On the strain along [100] under uniaxial stress required for a given volume per atom of Si5GeN8 (Pm)

For Si5GeN8 (Pm), the strain along [100] under uniaxial stress is sought at which the volume per atom comes to 11.021 Å³, within 0.008 Å³. Each run is a calculation with PBE in VASP. The set of settings at which calculations were possible is limited to -1.6, -0.8, 0, +0.8 and +1.6 %.

The first calculation, at 0 %, gives 10.944 Å³. Given that the present result is too low, and given that stretching a crystal usually gives it more volume, the appropriate next setting is +0.8 %. It gives 10.984 Å³. A straight line through the last two results reaches the target at about +1.54 %. The nearest available setting is +1.6 %, which gives 11.024 Å³. The target is thus reached within the tolerance, and the search ends here.